Finding the biaxial strain in the (0001) plane that gives CuPt (R-3m) a target in-plane stress

Here we search for the biaxial strain in the (0001) plane that brings the in-plane stress of CuPt (R-3m) to -2.190 GPa within 0.400 GPa, using PBEsol in GPAW 26.7.0. Only -1, -0.5, +0.5 and +1 % can be chosen as settings for a run.

The starting run at -1 % comes out at -4.455 GPa. The current value is too low, and since more stretching needs more tensile stress, we choose +0.5 % for the next run. It yields 2.010 GPa.

A linear estimate from the last two runs puts the target near -0.47 %. We run at -0.5 %, the closest available setting, and get -2.154 GPa. Since this lies within the tolerance, we stop here.

The following table summarises the runs discussed so far, from first to last.

```
strain (%)  in-plane stress (GPa)
-1                         -4.455
0.5                         2.010
-0.5                       -2.154
```